The task is to find the pressure that gives Cs2AgBiBr6 (Fm-3m) a volume per atom of 31.29 Å³, to within 0.20 Å³. The runs use PBEsol in VASP 6.6.1. Calculations are available only at the following settings: 0, 1, 2 and 4 GPa.

The first run, at 0 GPa, gives 35.01 Å³. So far the result is too high. It is known that pressure lowers the volume per atom. The search therefore continues with 2 GPa and obtains 32.90 Å³.

A straight line through the last two runs reaches the target at about 3.5 GPa. The nearest available setting is 4 GPa, which gives 31.36 Å³. The search is complete, since the result now meets the target of 31.29 Å³ within the tolerance. It used three runs.